Finding the biaxial strain in the (0001) plane that gives AlAgPt3O8 (R3m) the wanted effective electron mass

The goal is an effective electron mass of 0.983 mₑ for AlAgPt3O8 (R3m), with a tolerance of 0.005 mₑ, and the setting we vary is the biaxial strain in the (0001) plane. Each run is a PBE calculation in SIESTA. The structures weren't relaxed again. They had been relaxed with PBEsol before. Runs exist for -2, -1, 0 and +1 %. Those are the only settings we can pick from.

Our first setting is +1 %, and it gives 1.089 mₑ. So the opening run was at the edge of the range, and it gave too high a value. There is no room to go further out, which means every remaining candidate is on one side. We take -1 % next and get 1.010 mₑ. A straight line through the last two results hits the target at roughly -1.7 %. The nearest setting to that is -2 %, which gives 0.982 mₑ. This is close enough to the target of 0.983 mₑ, and we can stop.